**Tuning the band gap of Mg2Si (antifluorite) by strain along [110] under uniaxial stress**

Runs with r2SCAN in VASP search for the strain along [110] under uniaxial stress that brings the band gap of Mg2Si (antifluorite) to 0.29 eV, within 0.01 eV. At -2.25, -1.5, -0.75 and 0 % a run is possible, and at no other setting.

At 0 %, the first result is 0.44 eV. Already at an end of the range, the first run gave a value that is too high. That leaves settings on one side only. Next is −1.5 %, which gives 0.35 eV.

By a linear estimate, the target lies near −2.50 %. The next run uses the nearest setting, −2.25 %, and returns 0.29 eV. Close enough to 0.29 eV. The search stops after three runs.